**Finding a given effective hole mass within crystals that contain scandium**

This search looks for an effective hole mass of 0.361 mₑ, within 0.070 mₑ, among 10 crystals that contain scandium, calculating one candidate at a time with LDA in CP2K. The band gap of every candidate is known from earlier calculations:

| candidate | band gap (eV) |
|---|---|
| Sc6AlInN8 (C2/m) | 0.43 |
| ScAlIn2N4 (P3m1) | 1.05 |
| CaLaScO4 (I4mm) | 2.02 |
| ScAlN2 (P-6m2) | 1.62 |
| ScAlB2N4 (P3m1) | 1.82 |
| ScAlGa2In2N6 (P1) | 1.93 |
| Sc2BN3 (P3m1) | 2.02 |
| ScInN2 (Pmc2_1) | 1.82 |
| ScAlN2 (Pca2_1) | 1.15 |
| ScAl2GaN4 (P3m1) | 2.90 |

Earlier results for crystals that contain scandium show that a larger band gap mostly goes with a larger effective hole mass. This guides the choice.

The search starts with ScAlIn2N4, which gives 0.589 mₑ. The value exceeds the target, which points to a smaller band gap. Sc6AlInN8, with 0.43 eV, gives 0.345 mₑ. This crystal fits the target, and no further candidates are needed.